**Finding the biaxial strain in the (001) plane at which Ca2TiSiO6 (Fm-3m) has a given band gap**

Exercise: at which biaxial strain in the (001) plane does the band gap of Ca2TiSiO6 (Fm-3m) reach 2.24 eV, within 0.02 eV? We answer this with calculations using PBE in SIESTA 5.4.2. The crystal structures were relaxed beforehand with r2SCAN. A calculation is possible at 0, +1.5, +3 and +4.5 %, but at no other setting.

Start with 0 %. The calculation returns 2.47 eV. The first run used a setting at one end of the range, and its value is too high. Only settings on one side remain. The next run uses +1.5 %. It gives 2.34 eV. A straight line through the last two runs reaches the target at about +2.7 %. The nearest setting available is +3 %. It gives 2.24 eV. This value is close enough to the target of 2.24 eV. The search stops here.